**Targeting a specified density in TaMoSe4 (P-6m2) through control of biaxial strain in the (0001) plane**

The question addressed is which biaxial strain in the (0001) plane brings the density of TaMoSe4 (P-6m2) to 8.184 g/cm³, within 0.020 g/cm³. Answers are obtained from PBE+D3(BJ) calculations carried out in VASP. Calculations are available only at the following settings: -2.25, -1.5, -0.75 and 0 %.

The initial setting is 0 %. This gives 7.986 g/cm³. So far the value is too low. It is known that stretching a crystal usually lowers its density. The search therefore moves to −1.5 %, and the result is 8.189 g/cm³. The target of 8.184 g/cm³ is thereby met within the tolerance, and the search stops here.